## Search over biaxial strain in the (001) plane for a target Fermi velocity of MnCoNiPd (Pmm2)

For MnCoNiPd (Pmm2), the question is which biaxial strain in the (001) plane gives a Fermi velocity of 2.94 ×10⁵ m/s within 0.01 ×10⁵ m/s. Each run is a PBE calculation in Quantum ESPRESSO. The entries for this crystal cover -3, -2, -1 and 0 % and no other settings.

At -3 %, the starting point, the result is 2.84 ×10⁵ m/s. Because the first run, at the end of the range, gave too low a value, all remaining candidates lie on one side. The next is -1 %, with a result of 2.99 ×10⁵ m/s. Drawing a straight line through the last two runs puts the target near -1.7 %. The closest available setting is -2 %, which gives 2.93 ×10⁵ m/s. This is within the tolerance of the target, and the search ends after three runs.